The task is to find, among 10 crystals of four elements, a crystal with a mean nearest-neighbour distance of 2.15 Å, within 0.02 Å. We calculate the mean nearest-neighbour distance for one candidate after another, with PET-OMat-S+D3(BJ) in UPET.

We already know the mean atomic mass of each crystal, and the table gives these values.

\begin{tabular}{lr}
\hline
candidate & mean atomic mass (u) \\
\hline
Al2GaP2N (I-4m2) & 33.27 \\
ScCd2CuS4 (I-42m) & 57.70 \\
GaInSbAs (P3m1) & 95.31 \\
YSc2Al3N6 (Cm) & 28.65 \\
Sc2Bi2Te3Se3 (Cm) & 112.76 \\
Ba3ZrSn2O9 (P4/mmm) & 58.98 \\
Al4Sb2AsP (I-42m) & 57.17 \\
MgZn4Se4S (R3m) & 63.38 \\
AlGaCdSe4 (I-4) & 75.00 \\
SrZrAl2O6 (P4/mmm) & 32.88 \\
\hline
\end{tabular}

For crystals of four elements, earlier results suggest a simple trend: the mean atomic mass and the mean nearest-neighbour distance tend to rise together, so a higher mean atomic mass mostly means a larger mean nearest-neighbour distance. We let this trend guide the search.

The calculation for AlGaCdSe4 comes first and gives 2.45 Å.

This is too high, so we turn to a crystal with a lower mean atomic mass: SrZrAl2O6, whose mean atomic mass is 32.88 u. It gives 1.98 Å.

The last two results give a linear estimate. The target should lie at a mean atomic mass of about 48.11 u. Among those left, Al4Sb2AsP is closest at 57.17 u. It yields 2.47 Å.

From a linear estimate based on the last two runs, the target should lie at a mean atomic mass near 41.31 u. The closest candidate left is Al2GaP2N, with 33.27 u. Its result is 2.15 Å.

This crystal is the one we were looking for, so the search ends here.